Among crystals that contain carbon, a crystal with the wanted mean nearest-neighbour distance

We are looking among 13 crystals that contain carbon for one with a mean nearest-neighbour distance of 2.18 Å, to within 0.02 Å. Each candidate is calculated separately with MS-PBEl in VASP.

The candidates and their known mean atomic mass are listed in the table below.

```
candidate,structure,mean atomic mass (u)
Ti2GaC,R-3m,44.4
TiMoSiC3,P3m1,34.7
TiTaSi2C4,P3m1,41.6
TaNbSi2C4,P3m1,47.3
TaC,rock salt,96.5
Zn2Ni6C,Fm-3m,55.0
Nb6CN2,P-31m,66.4
TaWSi2C4,P3m1,58.6
Hf2GaC,R-3m,109.7
TiWSiC3,P3m1,49.3
V2GaC,R-3m,45.9
Hf3TaSiC,Aem2,126.1
Ta2WCN2,Pm,97.6
```

To pick candidates we lean on earlier results for crystals that contain carbon: those with a higher mean atomic mass mostly have a larger mean nearest-neighbour distance.

First up is TiTaSi2C4, with a result of 1.95 Å. Too low. The next candidate is Nb6CN2, with a higher mean atomic mass of 66.4 u, and it gives 2.17 Å. That is close enough to 2.18 Å, and this crystal is the one we were after.